Using LDA in CP2K, we look for the biaxial strain in the (0001) plane at which the band gap of CdCl2 (R-3m) comes to 3.190 eV, with a tolerance of 0.010 eV. Only the settings -1.5, -0.75, 0, +0.75 and +1.5 % are open to us for calculations.

We start at 0 % and obtain 3.092 eV. The value lies below the target. Since a single run does not tell us the direction, we try −1.5 % next and obtain 3.195 eV. This lies within the tolerance of the target, so the search ends after two runs. Interpolation between the runs places the exact value of 3.190 eV at about −1.427 %.